## Search among crystals with the fcc structure for a given transverse speed of sound

We seek, among 11 crystals with the fcc structure, one whose transverse speed of sound is 3.21 km/s within 0.10 km/s, calculating the transverse speed of sound of one candidate at a time with PBE in CP2K 2026.2. Earlier calculations give the following values of volume per atom for the candidates.

<table>
<tr><th>candidate</th><th>volume per atom (Å³)</th></tr>
<tr><td>In</td><td>27.7</td></tr>
<tr><td>Sc</td><td>24.7</td></tr>
<tr><td>Tc</td><td>14.7</td></tr>
<tr><td>Au</td><td>17.9</td></tr>
<tr><td>Y</td><td>32.7</td></tr>
<tr><td>Ir</td><td>14.4</td></tr>
<tr><td>Ag</td><td>17.8</td></tr>
<tr><td>Rh</td><td>14.2</td></tr>
<tr><td>Zr</td><td>23.2</td></tr>
<tr><td>Ni</td><td>10.9</td></tr>
<tr><td>Hf</td><td>22.6</td></tr>
</table>

Among crystals with the fcc structure, a larger volume per atom has mostly gone with a lower transverse speed of sound in earlier results. The choice of candidate follows this trend. First, Ag. Result: 1.68 km/s. Too low. Next candidate, smaller in volume per atom: Ni (10.9 Å³), with 3.25 km/s. This crystal is the one sought, and the search ends.